Which of 11 crystals of two elements has a longitudinal speed of sound of 7.9 km/s, within 0.1 km/s? The longitudinal speed of sound is calculated with PET-OMat-S in UPET, one candidate at a time.

In the following table, the mean nearest-neighbour distance known from earlier calculations is shown for each candidate.

```
candidate	mean nearest-neighbour distance (Å)
Mn2Pd (P-3m1)	2.68
Sc4C3 (R-3m)	2.19
ScAg (CsCl type)	2.98
CoCu3 (P6_3/mmc)	2.53
CdS (zinc blende)	2.57
WP (I4_1md)	2.47
Al5Ni (P2/m)	2.64
MgCu2 (P6/mmm)	2.56
Si7C5 (Cm)	1.78
CoRh (Cmcm)	2.45
Ag3Mo5 (C2/m)	2.60
```

Earlier results for crystals of two elements show that a larger mean nearest-neighbour distance mostly goes with a lower longitudinal speed of sound. This is used to guide the choice of candidates.

For Sc4C3, the first candidate, a longitudinal speed of sound of 7.3 km/s is calculated. The value falls short of the target. Next, Si7C5 is chosen for its smaller mean nearest-neighbour distance (1.78 Å), and 7.8 km/s is obtained. This is the crystal that was sought, and the search ends after two runs.